This entry determines the pressure at which the minimum optical phonon frequency of Mg2ZnC3N6 (C2/m) reaches 147.69 cm⁻¹, within 0.90 cm⁻¹, using PBEsol calculations in the unnamed plane-wave code. Runs exist for 0, 4, 8 and 16 GPa only.

A first calculation at 0 GPa returns 134.77 cm⁻¹.

Too low a value at the very first setting, which lies at one end of the range, leaves settings on one side only. Of these, 8 GPa is tried next and gives 147.29 cm⁻¹. The search is complete after two runs, since the result lies within the tolerance.